## A target band gap among crystals of space group Pm

Using LDA in CP2K, we calculate the band gap of 11 crystals of space group Pm one by one until a value of 0.363 eV, within 0.070 eV, turns up. The table below gives the known mean atomic mass of every candidate.

\begin{tabular}{lr}
\hline
candidate & mean atomic mass (u) \\
\hline
GaInSb2N4 & 60.5 \\
AlGa5Sb6 & 92.2 \\
AlGa5As6 & 68.8 \\
GaB3Sb2AsP & 56.4 \\
Si3GeSn2N8 & 36.2 \\
Zn2CdHgSe2S2 & 83.2 \\
GaInBi4Sb2Te12 & 139.8 \\
AlGa5P6 & 46.8 \\
ZnCd2HgTe4 & 125.1 \\
Al2GaInSb2As2 & 79.0 \\
Y2GaBN4 & 39.3 \\
\hline
\end{tabular}

Among crystals of space group Pm, a higher mean atomic mass has mostly gone with a smaller band gap in earlier results, and this guides which candidate we try.

1. The calculation for Y2GaBN4, our first candidate, gives a band gap of 1.681 eV.
2. The value is above the target. A higher mean atomic mass is therefore sought, and AlGa5Sb6 (92.2 u) is calculated next, giving 0.277 eV.
3. A straight line through the last two results puts the target at a mean atomic mass of about 89.0 u. Of the remaining candidates, Zn2CdHgSe2S2 comes closest, with 83.2 u, and gives 0.294 eV.

This is the crystal we were looking for, so the search ends here.